### Finding the pressure at which Sr2ZrNbO6 (P4/mmm) has the lattice parameter c we want

Here is the question. At which pressure does the lattice parameter c of Sr2ZrNbO6 (P4/mmm) reach 8.2192 Å, within 0.0050 Å? We answer it with PBE calculations in the unnamed plane-wave code. The catch is that runs exist for 0, 1.5, 3, 4.5 and 6 GPa and for nothing in between.

The search begins at 0 GPa, which gives 8.2410 Å. Right now we are too high. From physics, pressure usually shortens the lattice parameters. So the next run should use 3 GPa. That run gives 8.1915 Å. Use the last two points for a linear estimate. That gives about 1.3 GPa. The available setting nearest to it is 1.5 GPa, with 8.2157 Å. This is close enough to 8.2192 Å. We are done, after three runs.